Finding the biaxial strain in the (100) plane that gives SnO2 (rutile) a wanted minimum direct gap

The task: find the biaxial strain in the (100) plane at which SnO2 (rutile) has a minimum direct gap of 0.898 eV, to within 0.040 eV. Each run is an AM05 calculation in VASP. Keep in mind that runs can be done at -3, -1.5, 0, +1.5 and +3 % and nowhere in between.

Start with +3 %: the result is 0.631 eV.

The first result, taken at an end of the range, was too low. That leaves settings on one side only, so we go on with 0 %, which yields 0.922 eV. This is within the tolerance, so the search stops here.